For La2O3 (P6/mmm), the biaxial strain in the (0001) plane is varied until the volume per atom comes to 22.77 Å³ within 0.07 Å³. Method: MACE-MPA-0, program: MACE 0.3.16. Only the settings -2, -1, 0, +1 and +2 % are available for calculation.

The search begins at 0 %, which gives 22.90 Å³. Result so far: too high. It is known that stretching a crystal usually gives it more volume. Accordingly, -2 % was run next and gave 22.18 Å³. The results at -2 % and 0 % bracket the target. -1 %, between them, gives 22.54 Å³. No setting meets the tolerance. The target of 22.77 Å³ lies between the results for -1 % and 0 %, which are neighbouring settings, but neither result is close enough. The closest is 0 %, with 22.90 Å³. A straight line between the two results reaches the target at about -0.4 %.